Adjustment of the mean nearest-neighbour distance of Li2TaNbO6 (R-3) by biaxial strain in the (11-20) plane

The question addressed here is what biaxial strain in the (11-20) plane gives Li2TaNbO6 (R-3) a mean nearest-neighbour distance of 1.9510 Å, within 0.0040 Å. It is answered by a sequence of PET-MAD-S 1.6 calculations in UPET. Calculations are available only at the following settings: -4.5, -3, -1.5 and 0 %.

The search begins at -4.5 %, where the result is 1.9047 Å. So far the result is too low. It is known that stretching a crystal usually moves its atoms apart. The search therefore moves to -3 %, which yields 1.9271 Å. A straight line through the last two runs reaches the target at about -1.4 %. The nearest available setting is -1.5 %, which gives 1.9512 Å. The result is within the tolerance, so no further run is needed. In total, three runs were made.